**Finding a crystal with a chosen minimum direct gap among crystals of space group C2/m**

I look for a minimum direct gap of 0.90 eV, within 0.07 eV, among 8 crystals of space group C2/m. Each candidate is calculated separately with PBEsol in SIESTA. I relaxed all crystal structures with PBE before these calculations. Each candidate with its known mean atomic mass:

```
candidate	mean atomic mass (u)
HfPt2SnS8	78.7
Rb2GeS3	56.6
ZnSnO3	46.4
ZrPt2SnS8	71.4
TiPt2SnS8	67.8
In2Si2O7	36.2
Sc2AlInN4	36.0
YAl3O6	26.6
```

I rely on a trend seen in earlier results for crystals of space group C2/m: a higher mean atomic mass usually means a smaller minimum direct gap.

I start with In2Si2O7. Its minimum direct gap comes out at 2.50 eV. Too high. Moving to a higher mean atomic mass, the next choice is Rb2GeS3 (56.6 u), which yields 2.16 eV. That is above the target. Next is HfPt2SnS8, with a higher mean atomic mass of 78.7 u. Result: 0.85 eV. That is the crystal sought. I needed three runs to find it.